This memo reports a search for the share of Te replaced by Se at which Bi4AsTe4Br (C2/m) has a volume per atom of 28.380 Å³, to within 0.200 Å³. All runs use PBE+D3(BJ) in GPAW 26.7.0. Only the following settings can be checked: 0, 25, 50, 75 and 100 %.

Starting at 50 % yields 30.365 Å³. Since the value is too high and the direction is not yet known, a second run was made at 0 %. It gives 31.868 Å³. Reversing direction to 75 % yields 29.536 Å³. Since the last step moved toward the target without reaching it, the next run is at 100 %. Result: 28.419 Å³. The result meets the target (28.380 Å³) within tolerance. Search complete.